## Fe3O4 (Fd-3m) and strain along [111] under uniaxial stress: a step-by-step search for a wanted mean nearest-neighbour distance

Suppose we want the mean nearest-neighbour distance of Fe3O4 (Fd-3m) to be 1.9692 Å, within 0.0003 Å. At which strain along [111] under uniaxial stress does this happen? We find out through calculations with CHGNet 0.3.0, run in the chgnet package. Only -2.4, -1.2, 0, +1.2 and +2.4 % are available as settings for the runs, and any answer must be chosen from among them.

A first run at 0 % gives us 1.9682 Å. With a value that is too low, we can use what physics tells us to pick the next setting. In this case stretching a crystal usually moves its atoms apart, which points toward +1.2 %, and that setting gives 1.9698 Å. The target 1.9692 Å lies between the results for 0 % and +1.2 %, which are neighbouring settings, yet neither result falls within the tolerance. The closer of the two is +1.2 %, with 1.9698 Å. A straight line between the two results would reach the target at about +0.8 %.